Among 10 cobalt-doped crystals, one is sought whose maximum gap near the Fermi level is 0.39 eV within 0.06 eV. Calculations with PBEsol in the unnamed plane-wave code are run on one candidate after another. We have the distance to the site's neighbours for all candidates from earlier calculations. They are listed here.

| candidate | crystal structure | defect | mean distance to neighbours (Å) |
|---|---|---|---|
| SiN2 | Pa-3 | Co-doped, cell of 48 atoms | 1.914 |
| LiO | P6_3/mmc | Co-doped, cell of 72 atoms | 2.024 |
| CuPN2 | I-42d | Co-doped, cell of 32 atoms | 1.824 |
| Mg2C | antifluorite | Co-doped, cell of 48 atoms | 2.289 |
| Zr3Ni3Sb4 | I-43d | Co-doped, cell of 40 atoms | 2.612 |
| TiNiSi | half-Heusler | Co-doped, cell of 24 atoms | 2.371 |
| YPtSb | half-Heusler | Co-doped, cell of 48 atoms | 2.737 |
| C | diamond | Co-doped, cell of 54 atoms | 1.740 |
| CrBO3 | R-3c | Co-doped, cell of 40 atoms | 1.939 |
| CsLiMoO4 | F-43m | Co-doped, cell of 28 atoms | 1.882 |

Earlier results for cobalt-doped crystals show that those with a larger distance to the site's neighbours mostly have a smaller maximum gap near the Fermi level. We use this to choose the next candidate.

For Co-doped SiN2, the first candidate, the calculation gives 2.25 eV. The result is too high. We move to Co-doped YPtSb, whose distance to the site's neighbours is larger at 2.737 Å, and get 0.44 eV. This is the one. No further candidates are needed.